This entry records a search for the biaxial strain in the (0001) plane at which TiCuO2 (R-3m) has a density of 4.97 g/cm³, to within 0.01 g/cm³. All runs use PET-OMat-S in UPET 0.3.1. Calculations could be carried out only at the following settings: 0, +1.5, +3 and +4.5 %.

At 0 %, the result was 5.17 g/cm³. It is known that stretching a crystal usually lowers its density. As the present value is too high, the search moved to +1.5 %, which gave 5.07 g/cm³. A linear estimate from the last two results places the target near +3.0 %. The run at +3 %, the closest setting available, gave 4.97 g/cm³. This result falls within the accepted tolerance around the target of 4.97 g/cm³. No further setting was tested.

All runs mentioned so far are summarised below, in the order they were made.

\begin{tabular}{lr}
\hline
strain (\%) & density (g/cm³) \\
\hline
0 & 5.17 \\
1.5 & 5.07 \\
3 & 4.97 \\
\hline
\end{tabular}